We want the volume per atom of Fe4Si3Ge (R3) at 11.54 Å³, within 0.03 Å³, and need the biaxial strain in the (0001) plane that gets us there. Method: MACE-MPA-0, program: MACE 0.3.16. The available settings are limited to 0, +1, +2 and +3 %, and the answer must be sought among these.

At +3 % the first run comes out at 11.73 Å³. The value so far is too high. Since stretching a crystal usually gives it more volume, the next run uses +1 %, which gives 11.39 Å³. Drawing a straight line through the last two points puts the target near +1.9 %. So next is +2 %: 11.56 Å³. That matches 11.54 Å³ within the tolerance. Search finished.